### On the biaxial strain in the (0001) plane needed for a given maximum zone-centre phonon frequency without LO shift in TaNb2N3 (R32)

Calculations with PET-MAD-S 1.6 in UPET 0.3.1 are used to find at which biaxial strain in the (0001) plane the maximum zone-centre phonon frequency without LO shift of TaNb2N3 (R32) comes to 584.6 cm⁻¹, within 3.0 cm⁻¹. Runs could be performed at -3, -2, -1 and 0 % and at no other settings.

To begin with, a run at 0 % gives 560.1 cm⁻¹. With the first run placed at the extreme end of the range and its result too low, the search could only move in one direction. -2 % was therefore tried next, giving 610.2 cm⁻¹. On a straight line through the two latest results, the target falls at about -1.0 %, and the run at -1 %, the nearest available setting, gives 585.8 cm⁻¹. That result is within the tolerance, and no further runs were needed.